Tuning the lattice parameter a of GaP (zinc blende) by share of P replaced by N

Target: a lattice parameter a of 5.53 Å within 0.05 Å for GaP (zinc blende). Variable: share of P replaced by N. Calculations: PBE, Quantum ESPRESSO. Only the settings 0, 25, 50, 75 and 100 % are available for calculation.

Run 1 (25 %): 5.27 Å. Since the value is too low and one run cannot show the direction, the next run is at 75 %. It gives 4.80 Å. Wrong direction. Next run on the other side, at 0 %: 5.50 Å. This is close enough to the target, and the search ends here after three runs.